This entry seeks the strain along [100] under uniaxial stress at which NbCrN2 (P4/mmm) has a density of 7.32 g/cm³. A deviation of 0.01 g/cm³ is accepted. The runs use PBEsol in Quantum ESPRESSO 7.5. Only the settings -3, -1.5, 0, +1.5 and +3 % are available for runs.

At 0 % the result is 7.42 g/cm³. The value so far is too high. It is known that stretching a crystal usually lowers its density. The next setting is chosen on the side this points to. That setting is +1.5 %. It gives 7.37 g/cm³. The last two runs define a straight line. It meets the target at about +3.0 %. At +3 %, the nearest setting, the value is 7.32 g/cm³. The tolerance is met. The search is complete after three runs.

The runs are summarized below. The rows follow the sequence of calculations.

| strain (%) | density (g/cm³) |
|---|---|
| 0 | 7.42 |
| 1.5 | 7.37 |
| 3 | 7.32 |